Using PET-OMAD-S in UPET 0.3.1, we calculate the maximum zone-centre phonon frequency without LO shift of one candidate at a time, looking among 13 crystals of three elements for one that gives 397.77 cm⁻¹ within 20.00 cm⁻¹.

The table below lists the mean nearest-neighbour distance of each candidate, taken from earlier calculations.

\begin{tabular}{lrr}
\hline
candidate & structure & mean nearest-neighbour distance (Å) \\
\hline
Cd5TeSe4 & I-4m2 & 2.66 \\
WSiAs & P4/nmm & 2.56 \\
ZrZnAg2 & Heusler & 2.81 \\
TaVSi & P4/nmm & 2.49 \\
Ti3MoN4 & P-6m2 & 2.12 \\
NbInO4 & P2/c & 1.96 \\
In3As2P & I-4m2 & 2.60 \\
LiAlCu2 & Heusler & 2.52 \\
InAgSn & P3m1 & 2.87 \\
Zr5Al2C3 & R-3m & 2.42 \\
CaAuSb & half-Heusler & 2.90 \\
MgCuSb & half-Heusler & 2.67 \\
Cd2TeSe & P-4m2 & 2.69 \\
\hline
\end{tabular}

Earlier results for crystals of three elements show that those with a larger mean nearest-neighbour distance mostly have a lower maximum zone-centre phonon frequency without LO shift. We can use this to guide our choice.

First up is NbInO4, for which we obtain 778.57 cm⁻¹. To bring the value down toward the target, we try TaVSi, with a larger mean nearest-neighbour distance of 2.49 Å. The result is 410.24 cm⁻¹. After two runs, we have our answer: TaVSi, with 410.24 cm⁻¹, meets the target of 397.77 cm⁻¹.